Share of Rh replaced by Al needed to reach a target transverse speed of sound in CuRhO2 (R-3m)

The task is to find the share of Rh replaced by Al at which CuRhO2 (R-3m) has a transverse speed of sound of 2.691 km/s, to within 0.070 km/s. The calculations use PBEsol in VASP 6.6.1. For this question, results exist at 0, 33.3, 66.7 and 100 % only.

The first run, at 33.3 %, gives 2.898 km/s. The value is above the target. One run alone does not show the direction, so we try 100 % next and obtain 4.012 km/s. The value moved away from the target, so the next calculation goes the other way, to 0 %. The result is 2.541 km/s. The search ends without a match. Settings 0 % and 33.3 % sit next to each other and their results enclose 2.691 km/s, yet both fall outside the tolerance. The best available choice is 0 %, giving 2.541 km/s, and a straight line between the two results would reach the target near 14 %.